Runs with PBEsol in Quantum ESPRESSO are used to find the strain along [110] under uniaxial stress that brings the volume per atom of AlP (zinc blende) to 20.48 Å³, within 0.01 Å³. Calculations are available only at -0.5, 0, +0.5 and +1 %.

The search starts at −0.5 %, which gives 20.38 Å³.

The value so far is too low. Since stretching a crystal usually gives it more volume, the next setting is 0 %, which gives 20.43 Å³.

The last two runs, joined by a straight line, point to about +0.50 %. At +0.5 %, the nearest available setting, the value is 20.48 Å³.

That lies close enough to the target of 20.48 Å³, and the search stops here.